Target: a volume per atom of 22.95 Å³ for ZnCdSi2As4 (I-4), within 0.03 Å³. Variable: biaxial strain in the (100) plane. Method: PET-MAD-S 1.6 in UPET. Runs are available only at -1, 0, +1 and +2 %.

The first run, at 0 %, gives 22.73 Å³. Current result: too low. Because stretching a crystal usually gives it more volume, the search moves to +1 %. Result: 22.96 Å³. This meets the target of 22.95 Å³ within tolerance, so no further runs are needed.